The question is which of 13 crystals of space group R32 has a maximum zone-centre phonon frequency without LO shift of 786.24 cm⁻¹, within 8.00 cm⁻¹. The maximum zone-centre phonon frequency without LO shift is calculated with MACE-MPA-0+D3(BJ) in MACE, one candidate at a time.

For each candidate, the volume per atom is available from earlier calculations:

\begin{tabular}{lr}
\hline
candidate & volume per atom (Å³) \\
\hline
Na2NbAsO6 & 13.96 \\
LaYAl2O6 & 10.59 \\
MgHfO3 & 11.52 \\
AlGaS3 & 17.64 \\
LuYO3 & 13.98 \\
ScAl5N6 & 10.22 \\
MgSnO3 & 11.39 \\
MgGeO3 & 9.80 \\
CaZrAl2O6 & 9.89 \\
LaAl2BiO6 & 10.97 \\
LuInO3 & 13.27 \\
SrZrAl2O6 & 10.30 \\
BaHfAl2O6 & 11.01 \\
\hline
\end{tabular}

Earlier results for crystals of space group R32 show that those with a larger volume per atom mostly have a lower maximum zone-centre phonon frequency without LO shift, which helps guide the choice.

The first candidate is LaAl2BiO6, and its maximum zone-centre phonon frequency without LO shift comes out as 733.63 cm⁻¹.

Too low. Moving to a smaller volume per atom, the next candidate is CaZrAl2O6 at 9.89 Å³, giving 791.62 cm⁻¹.

Close enough: this is the crystal that was wanted.